### Screening films that contain germanium by ionisation energy

This search goes through 16 films that contain germanium for an ionisation energy of 6.820 eV, within 0.100 eV. PBEsol calculations in Quantum ESPRESSO treat one candidate at a time.

Known values of the mean nearest-neighbour distance, from earlier calculations:

| candidate | crystal structure | film | mean nearest-neighbour distance (Å) |
|---|---|---|---|
| MgGeO3(001) | Pnma | 9.9 Å | 1.9039 |
| ZnGeN2(11-20) | R3m | 6.4 Å | 1.8386 |
| Sc2GeTe4(100) | I-4m2 | 8.7 Å | 2.7891 |
| TiSiGeC(11-20) | P3m1 | 7.3 Å | 2.0399 |
| GeO2(0001) | P3_221 | 5.7 Å | 1.7007 |
| GePb2C(11-20) | R3m | 4.0 Å | 2.3296 |
| MgGeN2(010) | Pna2_1 | 13.3 Å | 1.8879 |
| Ge3N4(0001) | P6_3/m | 7.7 Å | 1.7978 |
| Ge5Te2Se2S(11-20) | R3m | 4.0 Å | 2.5703 |
| ZrGeO4(100) | Cmmm | 9.8 Å | 1.9071 |
| SiGeO4(100) | Pmn2_1 | 8.3 Å | 1.7530 |
| Al4GeO8(001) | C2/m | 22.7 Å | 1.7947 |
| Li2GeO3(100) | Cmc2_1 | 9.6 Å | 1.7957 |
| Ge2N2O(110) | Cmc2_1 | 19.7 Å | 1.7843 |
| TiGeO4(010) | Cmmm | 12.9 Å | 1.8639 |
| GeSnO4(001) | P2_1/c | 7.4 Å | 1.8840 |

For films that contain germanium, earlier results link a larger mean nearest-neighbour distance to a lower ionisation energy in most cases, which helps pick the next candidate. The search starts with Ge3N4(0001), which gives 5.990 eV. Too low. Next comes GeO2(0001), with a smaller mean nearest-neighbour distance of 1.7007 Å. Result: 8.135 eV. A straight line through the last two results puts the target at a mean nearest-neighbour distance of about 1.7602 Å. SiGeO4(100) comes nearest among those left, at 1.7530 Å, and gives 6.883 eV. The result lies within the tolerance, so this is the crystal being sought.